Which of 10 crystals of space group P3m1 has an elastic constant C44 of 51.1 GPa, within 2.0 GPa? This was determined by calculating the elastic constant C44 of one candidate at a time in the unnamed code with PBE.

Values of mean nearest-neighbour distance known from earlier calculations are listed below for each candidate:

| candidate | mean nearest-neighbour distance (Å) |
|---|---|
| Hg6TeSe5 | 2.72 |
| Ga2InSbAs2 | 2.57 |
| Sc3Ga5N8 | 2.00 |
| ZnCdSeS | 2.48 |
| ZrHfNbN3 | 2.25 |
| SrCeO3 | 2.31 |
| CdHg2Te2Se | 2.79 |
| LaY | 3.60 |
| Zn3HgSeS3 | 2.40 |
| AlIn2Sb2P | 2.65 |

Since earlier results for crystals of space group P3m1 show that a lower elastic constant C44 is mostly found together with a larger mean nearest-neighbour distance, the candidates were chosen accordingly.

The first candidate is Zn3HgSeS3, for which an elastic constant C44 of 22.0 GPa is obtained. This is too low, so a crystal with a smaller mean nearest-neighbour distance is taken next: ZrHfNbN3, with a mean nearest-neighbour distance of 2.25 Å. It gives 195.0 GPa. The linear estimate based on the last two points gives a mean nearest-neighbour distance of about 2.37 Å. Among the candidates not yet calculated, SrCeO3 is closest at 2.31 Å. It gives 49.6 GPa. This crystal meets the tolerance and is the one that was looked for.